Tuning the lattice parameter c of CdSnO2 (P4mm) by pressure

We determine the pressure for which the lattice parameter c of CdSnO2 (P4mm) equals 4.0419 Å within 0.0100 Å, and we do so by running PBEsol+D3 calculations in GPAW. Our runs are limited to the settings 0, 1, 2 and 3 GPa.

We begin with a run at 0 GPa, which gives 4.2845 Å. So far the result is too high. We know that pressure usually shortens the lattice parameters. This points to 1 GPa, which yields 4.1826 Å.

We fit a straight line to the last two runs and find the target at roughly 2.4 GPa. Running at 2 GPa, the nearest available setting, gives 4.1019 Å. Drawing a straight line through the last two results, we place the target at about 2.7 GPa. At 3 GPa, the nearest setting we can use, the result is 4.0379 Å. This meets the target of 4.0419 Å within the tolerance, and the search finishes after four runs.

To keep track of the steps, the table below sets out every run in the order in which it happens.

```
pressure (GPa)   c (Å)
0               4.2845
1               4.1826
2               4.1019
3               4.0379
```